### Finding the share of In replaced by La that gives ScIn3O6 (R3) a target formation energy

For ScIn3O6 (R3) we ask which share of In replaced by La gives a formation energy of -3.780 eV/atom within 0.070 eV/atom. The answer comes from a series of optB88-vdW calculations carried out in SIESTA 5.4.2. We can only run the calculation at the following settings: 0, 33.3, 66.7 and 100 %.

We begin with 33.3 %, which gives -2.788 eV/atom. Since the result is too high and one run gives no direction, we add a run at 100 %. It gives -3.756 eV/atom. Since this lies within the tolerance, we stop here.